Search over 12 crystals that contain bismuth for a mean nearest-neighbour distance of 2.5527 Å, within 0.0300 Å. Method: PBE. Program: CP2K 2026.2. One candidate per run. The mean atomic mass is known for all candidates and is given here.

| candidate | mean atomic mass (u) |
|---|---|
| BaBiO3 (cubic perovskite) | 78.9 |
| BiCl3 (ReO3 type) | 78.8 |
| YPb2BiO6 (Fm-3m) | 80.8 |
| TlBiSeO (P4/mmm) | 127.1 |
| Bi2Se3 (Pnma) | 131.0 |
| Bi6Sb2AsPCl2O8 (P1) | 90.1 |
| ZnSiBi2O6 (R3) | 60.7 |
| GaBiO3 (I4/mcm) | 65.3 |
| GaIn2BiO6 (R3) | 60.4 |
| GeBi2Te3Se (Imm2) | 136.1 |
| Ni2Bi3 (P-3m1) | 148.9 |
| Ba2TaBiO6 (Fm-3m) | 76.1 |

Earlier results for crystals that contain bismuth show that a higher mean atomic mass mostly goes with a larger mean nearest-neighbour distance. This guides the choice.

1. Starting with Ni2Bi3 gives a mean nearest-neighbour distance of 2.7659 Å.
2. Above the target. A lower mean atomic mass is needed, so TlBiSeO comes next, with 127.1 u. Its result is 2.7478 Å.
3. Too high, so the search moves to a lower mean atomic mass. Bi6Sb2AsPCl2O8 has 90.1 u and gives 2.3858 Å.

The search ended without a match after three runs. The results so far and the search rule place the wanted mean atomic mass between 90.1 u and 127.1 u. None of the untried candidates falls in that range. The closest result was that of Bi6Sb2AsPCl2O8, with 2.3858 Å.